## Screening antimony-doped crystals for a target substitution energy

Among 13 antimony-doped crystals, I look for one with a substitution energy of 1.0 eV, within 0.2 eV, calculating one candidate at a time with PBEsol in the unnamed code. The table below lists the distance to the site's neighbours of each candidate from earlier calculations.

| candidate | crystal structure | defect | mean distance to neighbours (Å) |
|---|---|---|---|
| Si7Ge | R3 | Sb-doped, cell of 32 atoms | 2.6039 |
| Y2Al3SiSn | Cm | Sb-doped, cell of 28 atoms | 2.9496 |
| BP | wurtzite | Sb-doped, cell of 72 atoms | 2.1558 |
| HfMoAs2 | Imm2 | Sb-doped, cell of 36 atoms | 2.7257 |
| In4CuAg3Te8 | P-4 | Sb-doped, cell of 32 atoms | 2.6924 |
| Al4C3 | R-3m | Sb-doped, cell of 63 atoms | 2.4499 |
| Zn5TeSe2S2 | Imm2 | Sb-doped, cell of 30 atoms | 2.5430 |
| Fe6Ge2B | P-62m | Sb-doped, cell of 27 atoms | 2.5389 |
| Si3Ge4Sn | P-43m | Sb-doped, cell of 32 atoms | 2.6166 |
| Nb5Si3 | P6_3/mcm | Sb-doped, cell of 32 atoms | 2.8662 |
| Mg2ZnO3 | P-3m1 | Sb-doped, cell of 36 atoms | 2.2875 |
| MgSiO3 | C2/c | Sb-doped, cell of 60 atoms | 1.9869 |
| MgCN2 | R-3m | Sb-doped, cell of 64 atoms | 2.4788 |

Earlier results for antimony-doped crystals show that those with a larger distance to the site's neighbours mostly have a lower substitution energy, and I use that to guide the choice.

First comes Sb-doped Mg2ZnO3. Its substitution energy is 3.3 eV. The value is too high. Next is Sb-doped Zn5TeSe2S2, with a larger distance to the site's neighbours of 2.5430 Å, and it gives 2.6 eV. That is too high, so I take a crystal with a larger distance to the site's neighbours next: Sb-doped In4CuAg3Te8, whose distance to the site's neighbours is 2.6924 Å. It gives 0.9 eV. This lies within the tolerance, so the search ends with this crystal after three runs.